For ZrSiO4 (I4_1/amd), the strain along [001] under uniaxial stress is varied until the volume per atom equals 10.822 Å³ within 0.007 Å³. Each run is a rigid-ion Morse calculation in LAMMPS 22 Jul 2025. The set of permitted settings is -2.25, -1.5, -0.75 and 0 %. Runs outside this set are not possible.

A first calculation at −0.75 % returns 10.870 Å³.

Status: too high. Because stretching a crystal usually gives it more volume, the search moves to −2.25 %, which yields 10.777 Å³.

The last two runs, joined by a straight line, give an estimate of about −1.52 %. The next run is at −1.5 %, the nearest setting available, and gives 10.823 Å³.

The target of 10.822 Å³ is met within tolerance, and the search stops here.